## What biaxial strain in its plane gives WSe2 (single layer) the mean nearest-neighbour distance we want?

The question here is which biaxial strain in its plane brings the mean nearest-neighbour distance of WSe2 (single layer) to 2.5598 Å, within 0.0010 Å. We answer it with PBE calculations in ABINIT 10.8.3. Results can be obtained for 0, +1, +2 and +3 % and nothing in between.

At +1 %, the first calculation comes out at 2.5563 Å. The value so far is too low. Since stretching a crystal usually moves its atoms apart, the next setting to try is +3 %, which gives 2.5707 Å. The results at +1 % and +3 % fall on either side of the target, so we try +2 %, between the two. It gives 2.5632 Å. No setting hits the target. The target of 2.5598 Å lies between the results for +1 % and +2 %, two neighbouring settings, yet neither comes within the tolerance. The closest is +2 %, at 2.5632 Å. A straight line between the two results would reach the target at about +1.5 %.